## Search over biaxial strain in the (001) plane for a specified in-plane stress of GeSnO2 (P4/nmm)

Target for this series: an in-plane stress of 5.036 GPa for GeSnO2 (P4/nmm), within 0.600 GPa, by adjusting the biaxial strain in the (001) plane. Calculations are done with rev-vdW-DF2 in VASP. The accessible settings are limited to -3, -1.5, +1.5 and +3 %, and the answer is therefore confined to these values.

The first run, at -3 %, gave -6.674 GPa. Given that more stretching needs more tensile stress, a value that is too low indicates on which side the next setting should lie. Accordingly, +1.5 % was chosen and gave 2.702 GPa. According to a linear estimate based on the last two runs, the target lies at about +2.6 %. The nearest possible setting is +3 %, and it gave 5.030 GPa. This result falls within the accepted tolerance around the target of 5.036 GPa. No further setting was tested.